Which of 9 crystals that contain tellurium has a shear modulus of 35.1 GPa, within 0.6 GPa, is determined by calculating the shear modulus for one candidate at a time with Stillinger-Weber in LAMMPS. Earlier calculations give the mean nearest-neighbour distance of every candidate, as listed in the following table.

| candidate | structure | mean nearest-neighbour distance (Å) |
|---|---|---|
| Cd2TeS | Pmn2_1 | 2.59 |
| ZnCdHg2Te4 | P-42m | 2.72 |
| Cd3HgTeS3 | Cm | 2.56 |
| Cd12Te2SeS9 | P31m | 2.55 |
| Hg6TeS5 | C2 | 2.56 |
| Cd4HgTe3Se2 | R3m | 2.69 |
| Zn4TeSe2S | P1 | 2.44 |
| Cd8TeSe3S4 | P3m1 | 2.57 |
| Zn5Hg2Te6Se | Imm2 | 2.62 |

The choice is guided by earlier results for crystals that contain tellurium, in which a larger mean nearest-neighbour distance mostly came with a lower shear modulus.

The shear modulus of Cd4HgTe3Se2, taken first, comes out as 21.8 GPa. With the result too low, Cd12Te2SeS9 is calculated next, as its mean nearest-neighbour distance of 2.55 Å is smaller. The value obtained is 35.1 GPa. The search is concluded after two runs. The candidate Cd12Te2SeS9 gives 35.1 GPa, which meets the target of 35.1 GPa.